At what strain along [1-100] under uniaxial stress does the transverse strain of Nb4AlC3 (P6_3/mmc) reach 0.20 %, within 0.04 %? Calculations with PBEsol in VASP are used to answer this. Calculations are available only at -1.5, -0.75, +0.75 and +1.5 %.

A first calculation at +0.75 % gives -0.19 %. Given that a crystal that is stretched in one direction usually shrinks across it and that the present value is too low, the next run uses -1.5 %. Its result is 0.39 %. From a linear estimate through the last two points, the target lies at about -0.76 %. The run at the nearest available setting, -0.75 %, gives 0.19 %. This run is within the tolerance, and the search concludes after three runs.